# Finding the biaxial strain in its plane that gives BiTeI (single layer) a chosen maximum zone-centre phonon frequency without LO shift

Which biaxial strain in its plane gives BiTeI (single layer) a maximum zone-centre phonon frequency without LO shift of 145.9 cm⁻¹, within 0.6 cm⁻¹? Calculations with MACE-MPA-0, carried out in MACE, settle this. No settings other than -1, 0, +1 and +2 % can be run.

The first setting tried is 0 %. It gives 154.1 cm⁻¹. The target lies below this value. A second run at +2 % is needed to see which way the value moves. It returns 145.9 cm⁻¹. This meets the target of 145.9 cm⁻¹ within the tolerance. Two runs were needed in total.